Goal: find the biaxial strain in the (010) plane at which the minimum direct gap of SnO (Pmn2_1) is 1.81 eV, give or take 0.01 eV. The calculations are done with LDA in ABINIT 10.8.3. All geometries were relaxed with PBE+D3(BJ) beforehand. Only a fixed set of settings is available for runs, namely -0.5, 0, +0.5 and +1 %.

The first run, at 0 %, gives 1.85 eV. The value is too high, but one run does not show the direction. We try +0.5 % next and get 1.88 eV. From a straight line through the last two points, the target should be at roughly -0.67 %. At -0.5 %, the nearest setting, we get 1.81 eV. The target of 1.81 eV is met within the tolerance, and the search ends here.

Here are all the runs described above, in the order we did them:

```
strain (%)	minimum direct gap (eV)
0	1.85
0.5	1.88
-0.5	1.81
```